The target is a volume per atom of 9.703 Å³ for ZnO (rock salt), with a tolerance of 0.030 Å³. The pressure is varied, and each setting is calculated with PET-OMAD-S in UPET. Only the values 0, 3, 6 and 12 GPa can be sampled in the calculations.

The first run, at 3 GPa, gives 9.559 Å³. The value is too low at this point. We moved to 0 GPa, since pressure lowers the volume per atom. The new value is 9.714 Å³. The value is within the tolerance. No further runs are needed. The search took two runs. Interpolation between the runs gives about 0.21 GPa for a value of exactly 9.703 Å³.